At which strain along [110] under uniaxial stress does the band gap of ZrO2 (P4_2/nmc) reach 6.72 eV, within 0.02 eV? Calculations with PBE0@PBE in GPAW 26.7.0 answer this. Geometries were taken from a prior relaxation with PBEsol. Runs are available only at 0, +1, +2 and +3 %.

Starting at 0 % gives a value of 6.81 eV. With the extreme setting, the first result was too high. The search therefore continued on the one remaining side with +2 %, which gave 6.61 eV.

A linear estimate from the last two results puts the target near +0.9 %. The closest setting is +1 %, which gives 6.72 eV. This is within the tolerance. The search ends after three runs.